# Selection of a crystal with a specified electron affinity from films that contain indium

It was to be determined which of 13 films that contain indium has an electron affinity of 2.5 eV within 0.1 eV. Candidates were calculated one after the other using GPAW 26.7.0 at the PBE0@PBE level. All structures had been relaxed previously, using PBE. The table below gives the band gap of each candidate, as obtained in earlier calculations.

| candidate | crystal structure | film | band gap (eV) |
|---|---|---|---|
| Ga3In2P5(100) | Imm2 | 6.0 Å | 1.9 |
| GaInAsP(11-20) | P3m1 | 6.2 Å | 2.3 |
| InP(110) | zinc blende | 16.9 Å | 2.1 |
| AlGaInP3(11-20) | P3m1 | 6.0 Å | 2.0 |
| GaIn2N3(100) | Cmc2_1 | 15.6 Å | 1.8 |
| InAlSb2(11-20) | R3m | 6.8 Å | 1.3 |
| AlGa2InP4(010) | Cm | 7.9 Å | 2.7 |
| Al3In2N5(11-20) | – | 8 Å, In at the surface | 2.4 |
| GaInP2(11-20) | R3m | 6.1 Å | 1.9 |
| In2SeS(100) | Pmn2_1 | 4.1 Å | 2.5 |
| Ba4In2Te2S5(100) | P4/mbm | 4.2 Å | 3.2 |
| AlGaInAs3(010) | Imm2 | 10.4 Å | 2.1 |
| In5AsP4(100) | Imm2 | 8.5 Å | 2.3 |

The selection is guided by earlier results for films that contain indium, in which a larger band gap mostly went with a smaller electron affinity. For GaInP2(11-20), calculated first, the result was 4.2 eV. Since the last result was too high, a candidate with a larger band gap was taken. For Ba4In2Te2S5(100) (3.2 eV), 2.3 eV was obtained. A result below the target was obtained, so AlGa2InP4(010) was selected, having a smaller band gap of 2.7 eV. The calculation gave 3.5 eV. The search was stopped after three runs. As follows from the results collected and the rule applied, the wanted crystal should have a band gap between 2.7 eV and 3.2 eV. No candidate in this interval remains to be tried. Of the values obtained, 2.3 eV for Ba4In2Te2S5(100) came closest to 2.5 eV.